**Targeting a given minimum direct gap within crystals that contain aluminium**

Which of 15 crystals that contain aluminium has a minimum direct gap of 0.6 eV within 0.1 eV? To answer this, the minimum direct gap was calculated candidate by candidate using r2SCAN in VASP 6.6.1. Atomic positions and cell parameters were taken from earlier relaxations with LDA.

For all candidates, the mean atomic mass is already known and is given in the following table.

```
candidate   structure  mean atomic mass (u)
Al2AsP           P3m1                    40
AlGaO3           C2/m                    29
Al2InBAs4          Pm                    60
Al2InN3          P3m1                    35
AlInO3           C2/m                    38
GaAl3As4           Cm                    56
LuAl2BiO6      P4/mmm                    53
Sc2AlIn3N6       P31m                    45
Al2O3            C2/m                    20
TaMnAlIr        F-43m                   114
AlGa2Sb3         P3m1                    89
YScAl2N4         P2/m                    30
GaAlP2           P3m1                    40
TaMnAlCo        F-43m                    80
AlIn3B2N6        P31m                    40
```

Among crystals that contain aluminium, a higher mean atomic mass has mostly gone with a smaller minimum direct gap in earlier results, and the selection was made accordingly. The calculation for AlGa2Sb3, taken first, yields 0.8 eV. To lower the result, a candidate with a higher mean atomic mass was selected: TaMnAlIr, with 114 u. It gives 0.6 eV. This crystal meets the criterion, and the search stops here.